Which pressure brings the mean nearest-neighbour distance of CaMg2Sb2 (P-3m1) to a set value?

The task is to find the pressure at which CaMg2Sb2 (P-3m1) has a mean nearest-neighbour distance of 2.851 Å, within 0.002 Å. Calculations with LDA in CP2K provide the answer. Only the settings 0, 1, 2 and 3 GPa are available for runs.

You start at 0 GPa and obtain 2.900 Å. So far the result is too high. We know that pressure usually brings the atoms closer together. This tells us which side to search, and the next run uses 1 GPa, which gives 2.882 Å. The last two runs, joined by a straight line, suggest about 2.7 GPa. The closest available choice is 3 GPa, and it yields 2.850 Å. The value is within the tolerance, and the search ends after three runs.